# Target elastic constant C11: a search through crystals of two elements

Which of 12 crystals of two elements reaches an elastic constant C11 of 214 GPa? A deviation of up to 9 GPa is accepted. The candidates are calculated one after the other, using CHGNet 0.3.0 in the chgnet package.

Earlier calculations give the mean nearest-neighbour distance for every candidate. The table lists them.

| candidate | structure | mean nearest-neighbour distance (Å) |
|---|---|---|
| TaAu | P4/mmm | 2.9168 |
| NiSi | P4/mmm | 2.4602 |
| ZnAg | CsCl type | 2.7577 |
| TiO2 | P4_2/mnm | 1.9654 |
| YAu | CsCl type | 3.1284 |
| YIn3 | Cu3Au type | 3.2891 |
| NiSn | CsCl type | 2.7748 |
| NiSi2 | fluorite | 2.3366 |
| HfC | rock salt | 2.3251 |
| InPt3 | Cu3Au type | 2.8643 |
| ZrN | rock salt | 2.3074 |
| HgSe | zinc blende | 2.7175 |

Earlier results for crystals of two elements show a trend. Those with a larger mean nearest-neighbour distance mostly have a lower elastic constant C11. This guides the choice of candidates. The first candidate is ZrN. Its elastic constant C11 comes out as 290 GPa. The last result is too high. A crystal with a larger mean nearest-neighbour distance is next. This is NiSi, with a mean nearest-neighbour distance of 2.4602 Å. It gives 214 GPa. NiSi meets the target with 214 GPa. The search took two runs.